## Which of the crystals of three elements has the target minimum direct gap?

The aim is to find, among 12 crystals of three elements, one whose minimum direct gap is 1.0 eV to within 0.1 eV. Each candidate is calculated in turn with rev-vdW-DF2, using VASP. Below is the mean atomic mass for all candidates, known before the search starts.

| candidate | structure | mean atomic mass (u) |
|---|---|---|
| Pb3SO6 | Cmcm | 75 |
| MgGeF4 | Pmn2_1 | 29 |
| SbAsO4 | P2_1/m | 43 |
| CdGeO2 | P4mm | 54 |
| W3MoS8 | Imm2 | 75 |
| GeSnO2 | Pma2 | 56 |
| SiPbP2 | R3m | 74 |
| Al2TeSe | R3m | 65 |
| Ge3SO6 | P2_1/m | 35 |
| CdSn3O4 | Cm | 67 |
| SiGeP2 | R3m | 41 |
| GeSn3Se4 | Pm | 93 |

Among crystals of three elements, a higher mean atomic mass has mostly gone with a smaller minimum direct gap in earlier results. We use that to guide the choice.

1. First up is Al2TeSe, with a minimum direct gap of 1.2 eV.
2. The value lies above the target, and CdSn3O4, whose mean atomic mass of 67 u is higher, is tried next. The result is 1.0 eV.

That matches the target of 1.0 eV, and the search ends after two runs.